## Search over share of Hf replaced by Zr for a target mean nearest-neighbour distance in HfS (WC type)

At which share of Hf replaced by Zr does the mean nearest-neighbour distance of HfS (WC type) come to 2.627 Å, to within 0.002 Å? Calculations with PBE in VASP 6.6.1 are used to answer this. Calculations are available only at the following settings: 0, 33.3, 66.7 and 100 %.

Starting at 0 %, the value obtained is 2.609 Å.

At the extreme setting used first, the value was too low. This leaves only the settings on one side to be tried. The run at 33.3 % gives 2.614 Å.

The change went the right way but fell short of the target. The setting is therefore moved further, to 100 %, where the result is 2.641 Å.

The straight line defined by the last two runs meets the target at approximately 65 %. The next run is therefore made at 66.7 %, the nearest available setting, giving 2.626 Å.

The deviation from the target is within the tolerance, and the search stops here.